For Zr4HfO10 (I4/m), we look for the biaxial strain in the (100) plane at which the minimum optical phonon frequency equals 64.8 cm⁻¹ to within 2.0 cm⁻¹. Each run uses PBE in the unnamed plane-wave code. Calculations can be done at 0, +0.5, +1 and +1.5 % only, which sets the resolution of the answer.

A first run at 0 % yields 102.3 cm⁻¹.
Run one was made at the edge of the available settings. Its value was too high, which leaves settings on one side only. Setting +1 % comes next and gives 81.7 cm⁻¹.
A linear estimate from the last two runs puts the target near +1.82 %. We run at +1.5 %, the closest available setting, and obtain 63.9 cm⁻¹.
The result is close enough to 64.8 cm⁻¹, and no further runs are needed.